Which of the 12 crystals of space group P-43m has a density of 3.521 g/cm³, give or take 0.200 g/cm³? I checked one candidate at a time with r2SCAN calculations in GPAW. Below is the mean atomic mass of each candidate, which was known beforehand.

| candidate | mean atomic mass (u) |
|---|---|
| ZnCu3S4 | 48.0 |
| Al3BN4 | 18.5 |
| SnC7 | 25.3 |
| Nb2Cd3Sb4 | 112.2 |
| Nb2Cd3Bi4 | 151.0 |
| Al4SbP3 | 40.3 |
| Ti4PdPt3Si4 | 83.0 |
| Si7Sn | 39.4 |
| SrLi3ScTe4 | 73.8 |
| ZnHg3Te4 | 147.2 |
| Cu4I3Cl | 83.8 |
| Mg3Sb2P4 | 48.9 |

The guide here was a trend from earlier results for crystals of space group P-43m, in which a higher mean atomic mass mostly comes with a higher density. Al4SbP3 came first and gave 2.968 g/cm³. That is too low, so the next candidate needed a higher mean atomic mass: Mg3Sb2P4, with 48.9 u. It gave 3.180 g/cm³. A straight line through the last two results puts the target at a mean atomic mass of about 62.7 u. Of the candidates left, SrLi3ScTe4 comes nearest (73.8 u), and it gave 3.572 g/cm³. That puts it within the tolerance, so I stopped the search with this crystal.